At what biaxial strain in the (001) plane does AlNiF5 (Immm) reach a volume per atom of 11.434 Å³, to within 0.030 Å³? Calculations with PBEsol in VASP answer this. Only the settings -1.6, -0.8, 0, +0.8 and +1.6 % are available for runs.

Starting at 0 %, the result is 11.290 Å³. The value so far is too low. Since stretching a crystal usually gives it more volume, the next run moves to +0.8 %, which gives 11.452 Å³. That is close enough to the target of 11.434 Å³, and the search stops after two runs. If we interpolate between the runs, exactly 11.434 Å³ corresponds to about +0.711 %.